The task is to find, among 8 crystals of space group P6/mmm that contain copper, a crystal with a formation energy of -0.151 eV/atom within 0.010 eV/atom. We calculate one candidate after another with PET-MAD-S 1.6, using UPET. The table below lists the known mean atomic mass of each candidate.

```
candidate,mean atomic mass (u)
Ta4Cu3,130.63
Nb4Cu3,80.32
Li4CuAsF3,24.80
CaCu5,59.63
CaZn3Cu2,60.55
Cu3W4,132.29
LaCu2,88.67
LaCu5,76.11
```

Among crystals of space group P6/mmm that contain copper, a higher mean atomic mass mostly goes with a higher formation energy, according to earlier results. This guides which candidate I pick next. The search opens with Nb4Cu3, which gives 0.032 eV/atom. This is above the target, so we pick a crystal with a lower mean atomic mass next: LaCu5, with a mean atomic mass of 76.11 u. It gives -0.155 eV/atom. The search stops here, after two runs, because this crystal meets the target closely enough.